# Crystals of space group I4/mmm and their volumes per atom: finding the one we needed

We had 15 crystals of space group I4/mmm and wanted one with a volume per atom of 22.07 Å³, give or take 1.00 Å³. Each candidate took its own PBE calculation in VASP, one after the other. The table below gave the mean atomic mass of each candidate, known before the search started.

```
candidate	mean atomic mass (u)
Si3C2	21.66
Sr3Sc	76.95
ZrAl2N3	31.20
Se	78.97
CsIr2	172.45
SiGe2N2	40.27
NaY3	72.43
HfH6	26.36
Rh3Ir	125.24
TiB3	20.07
Mg2CdSe3	66.32
Cs3N	103.18
Ni2HgP2	75.98
Tl2CuO4	76.61
Ca2Se	53.04
```

Earlier work on crystals of space group I4/mmm had shown that a higher mean atomic mass mostly meant a larger volume per atom, so we chose accordingly. We picked Sr3Sc to start with, and it came out at 44.77 Å³. To bring the value down, the next pick had a lower mean atomic mass. It was TiB3, whose mean atomic mass was 20.07 u, and the result was 8.37 Å³. From the last two results, a straight line gave about 41.48 u as the mean atomic mass to aim for. Among the remaining crystals SiGe2N2 was closest, at 40.27 u, and it gave 15.05 Å³. A straight line through the last two results put the target at a mean atomic mass of about 61.50 u. Of the crystals left, Mg2CdSe3 came nearest, with 66.32 u, and it gave 21.92 Å³. So this was the crystal we had been looking for.